Adjusting biaxial strain in the (100) plane to reach a target density in ZrTi2Pb3O9 (P4mm)

For ZrTi2Pb3O9 (P4mm), we look for the biaxial strain in the (100) plane that gives a density of 7.535 g/cm³ within 0.020 g/cm³. The density is calculated with SevenNet-0, using SevenNet. The available settings are -1.2, 0, +1.2 and +2.4 %. Values between them cannot be run.

The first run, at 0 %, gives 7.410 g/cm³.

The next run uses -1.2 % and gives 7.522 g/cm³. This choice follows from two facts: the value so far is too low, and stretching a crystal usually lowers its density.

This is within the tolerance, so the search ends.